The question was at which biaxial strain in the (110) plane the density of Ba2ZrTiO6 (P4/mmm) would be 6.314 g/cm³, with a tolerance of 0.008 g/cm³. It was answered by runs with rigid-ion Morse in LAMMPS 22 Jul 2025. Only the settings -2.4, -1.6, -0.8 and 0 % were open to calculation.

The run at −0.8 % came first and gave 6.205 g/cm³. −1.6 % was tried next and gave 6.261 g/cm³. It had been chosen because the value was too low and because stretching a crystal usually lowers its density. A linear estimate from the last two runs gave about −2.36 %, and the calculation was therefore made at −2.4 %, the nearest setting, yielding 6.315 g/cm³. This lay within the tolerance, and no further settings were tried.

The table below gives every run described above, in the order of execution.

```
strain (%)  density (g/cm³)
−0.8                  6.205
−1.6                  6.261
−2.4                  6.315
```